At what biaxial strain in the (0001) plane does the volume per atom of Ca4Li2ZnCd (R-3m) reach 27.079 Å³, to within 0.100 Å³? We answer this with calculations using PET-MAD-S 1.6 in UPET. In this exercise the calculations can be carried out only at the settings -3, -1.5, 0, +1.5 and +3 %, so the answer must be chosen from among these values.

A first calculation at 0 % yields 27.620 Å³.

At this stage the value is too high. It is known that stretching a crystal usually gives it more volume, and so the setting -1.5 % should bring the value closer to the target. The run gives 27.056 Å³. The result lies within the tolerance, and the search for 27.079 Å³ is complete after two runs.